A search among crystals that contain aluminium for a crystal with a given maximum zone-centre phonon frequency without LO shift

Which of 14 crystals that contain aluminium has a maximum zone-centre phonon frequency without LO shift of 285 cm⁻¹, within 20 cm⁻¹? We calculate the maximum zone-centre phonon frequency without LO shift one candidate at a time with SevenNet-l3i5+D3(BJ) in SevenNet.

For each candidate, the volume per atom has already been calculated, and these values are collected in the following table.

| candidate | volume per atom (Å³) |
|---|---|
| Al4SbAs3 (P3m1) | 24.3 |
| Al2SeS (P-6m2) | 22.7 |
| AlAs (wurtzite) | 22.8 |
| ScAlGa2S6 (R3) | 18.4 |
| Zn2AlIn3O8 (R-3m) | 12.2 |
| LaScAl2O6 (R32) | 10.3 |
| ScAlGa2N4 (P-42m) | 11.9 |
| Al3InO6 (Cm) | 10.7 |
| LuScAl2O6 (P-3m1) | 10.8 |
| Al4As3P (P3m1) | 22.0 |
| Al2GaIn3Sb6 (Cm) | 31.8 |
| LaAlCu2O4 (C2/m) | 13.6 |
| Al2AsPO8 (P222) | 14.7 |
| Zn2Al2Se5 (P-3m1) | 22.2 |

Earlier results for crystals that contain aluminium show that those with a larger volume per atom mostly have a lower maximum zone-centre phonon frequency without LO shift, and this guided the choice of candidates.

Starting with LaAlCu2O4, the calculated maximum zone-centre phonon frequency without LO shift is 706 cm⁻¹. The result is above the target, so AlAs, with a larger volume per atom of 22.8 Å³, is calculated next and gives 363 cm⁻¹. A straight line through the last two results puts the target at a volume per atom of about 24.9 Å³. Of the remaining candidates, Al4SbAs3 comes closest (24.3 Å³), and it gives 368 cm⁻¹. Against the rule of thumb, the step to Al4SbAs3 moved the result away from the target. The volume per atom is therefore not all that matters, and we carry on. To bring the result down, we choose a crystal with a larger volume per atom, Al2GaIn3Sb6 at 31.8 Å³, which gives 287 cm⁻¹. This crystal therefore meets the target of 285 cm⁻¹, which completes the search after four runs.